Among 11 crystals of the Cu3Au type, the task is to find a crystal whose density is 10.031 g/cm³ to within 0.300 g/cm³. The density is calculated with PBE, in VASP 6.6.1, candidate by candidate.

The candidates are listed below with their mean atomic mass, which is already known.

| candidate | mean atomic mass (u) |
|---|---|
| PtSe3 | 108.0 |
| Pb3F | 160.1 |
| LiS3 | 25.8 |
| Sn3Cl | 97.9 |
| GaP3 | 40.7 |
| BeTl3 | 155.5 |
| Os3Ge | 160.8 |
| CsNi3 | 77.2 |
| FeP3 | 37.2 |
| KH3 | 10.5 |
| Tl3Cu | 169.2 |

Earlier results for crystals of the Cu3Au type show that those with a higher mean atomic mass mostly have a higher density, which guides the choice.

A first calculation, for PtSe3, gives 9.389 g/cm³.

That is too low. The next candidate has a higher mean atomic mass: BeTl3 (155.5 u), which gives 9.897 g/cm³.

The result is close enough to the target, and the search among crystals stops here.